We seek, among 9 crystals that contain lanthanum, a crystal whose band gap equals 1.879 eV to within 0.200 eV. Each candidate is computed in turn with PBEsol in VASP. Earlier calculations give the volume per atom of each candidate, as listed below.

```
candidate   structure  volume per atom (Å³)
La3GeN3O2        Fmm2                14.404
La3Zn      Cu3Au type                28.516
La2Si2O7       P2_1/m                14.614
La4MgP4O        P-43m                23.816
La2CoP2Se       P-6m2                29.591
CaLa2MnO6         R-3                12.798
Ba2LaPO6        Fm-3m                13.740
La4Te2S3O        C222                27.471
LaAsP2           C2/m                20.596
```

Earlier results for crystals that contain lanthanum indicate that those with a larger volume per atom mostly have a smaller band gap, which is used to guide the search.

For Ba2LaPO6, the first candidate, the calculated band gap is 4.127 eV.

Next is LaAsP2, whose volume per atom of 20.596 Å³ is larger. Its result is 0.000 eV.

A smaller volume per atom is needed, and La3GeN3O2 (14.404 Å³) is calculated next, returning 1.938 eV.

This identifies the crystal sought, which concludes the search.